**Finding the strain along [0001] under uniaxial stress that gives K4TaSbO6 (P3) the wanted volume per atom**

Question: at which strain along [0001] under uniaxial stress does K4TaSbO6 (P3) reach a volume per atom of 17.27 Å³, to within 0.04 Å³? The answer comes from PBE calculations run in GPAW. The available runs cover -4.5, -3, -1.5 and 0 %, and nothing in between or beyond.

At 0 %, the first result is 17.78 Å³.

The value so far is too high. Since stretching a crystal usually gives it more volume, the next setting to try is -1.5 %, which gives 17.52 Å³.

From the last two runs, a linear estimate gives roughly -2.9 %. The next run is at -3 %, the nearest available, and gives 17.27 Å³.

That counts as a match for the target, and the search ends here after three runs.